The question here is which of 8 films with (10-10) faces has an ionisation energy of 7.141 eV, within 0.070 eV. The ionisation energy is calculated with RPBE in SIESTA, one candidate at a time. Before these calculations, the structures had been relaxed with PBE. From earlier calculations, the band gap of each candidate is already known. Here they are:

```
candidate             crystal structure    film  band gap (eV)
GaAs(10-10)                    wurtzite  10.6 Å            1.1
MgCdSe2(10-10)                   P6_3mc   7.5 Å            1.6
BN(10-10)                      wurtzite  13.3 Å            3.9
Mg3Cd3Te2SeS3(10-10)               P31m  19.5 Å            1.8
BP(10-10)                      wurtzite  13.9 Å            0.6
InN(10-10)                     wurtzite  12.4 Å            0.4
Ca2PbF6(10-10)                    P-3m1   3.5 Å            4.1
TlBiTe2(10-10)                     R-3m   6.6 Å            0.1
```

Earlier results for films with (10-10) faces show that those with a larger band gap mostly have a higher ionisation energy, so I used that to guide the choice.

1. First came GaAs(10-10). Its ionisation energy came out at 4.737 eV.
2. The result lies below the target. The next candidate was Ca2PbF6(10-10), with a larger band gap of 4.1 eV, and it gave 7.155 eV.

With 7.155 eV, Ca2PbF6(10-10) meets the target of 7.141 eV. In all, this took two runs.